**Selecting from crystals that contain nickel by Debye temperature**

This section looks for a crystal among 13 crystals that contain nickel whose Debye temperature is 324.37 K, within 10.00 K. Candidates are calculated one after another with PBEsol in VASP.

Below, each candidate is shown with its mean atomic mass, which is available in advance.

| candidate | structure | mean atomic mass (u) |
|---|---|---|
| FeNiSb | half-Heusler | 79 |
| In3Ni2Au | Cmmm | 110 |
| NiSb | NiAs type | 90 |
| YFeNiSi2 | I-4m2 | 52 |
| AlNiCu | Pmmm | 50 |
| LiNi3H4 | Pm-3m | 23 |
| Al3Ni2Ru | P4/mmm | 50 |
| LuNiP | half-Heusler | 88 |
| ZnNi3C | Pm-3m | 51 |
| NiPt2Os | P4/mmm | 160 |
| Hf4Ni4GeSn3 | P-43m | 115 |
| NiRuSi4 | R-3m | 45 |
| InNiSb2 | P-4m2 | 104 |

The choice of candidates follows a pattern seen in earlier results for crystals that contain nickel: a higher mean atomic mass mostly comes with a lower Debye temperature.

The first candidate is LiNi3H4, and its Debye temperature comes out as 638.73 K. Too high. The search turns to In3Ni2Au, whose mean atomic mass of 110 u is higher, and finds 268.65 K. The result falls short of the target. Moving to a lower mean atomic mass, the next candidate is NiSb (90 u), which gives 328.05 K. The search ends here, since this crystal meets the target of 324.37 K.